I search for the biaxial strain in the (0001) plane that brings the in-plane stress of Ba4Ta2O9 (P6_3/m) to -1.7 GPa ± 0.4 GPa, calculating with r2SCAN in the unnamed code. The settings I can compute are limited to -2.4, -1.2, +1.2 and +2.4 %.

Run one, at +1.2 %: 1.7 GPa. Result so far: too high. It is known that more stretching needs more tensile stress, which points to -2.4 %. That run gives -3.8 GPa. Drawing a straight line through the last two results puts the target near -1.0 %. At -1.2 %, the nearest setting, I obtain -1.8 GPa. This meets the target within the tolerance, which ends the search after three runs.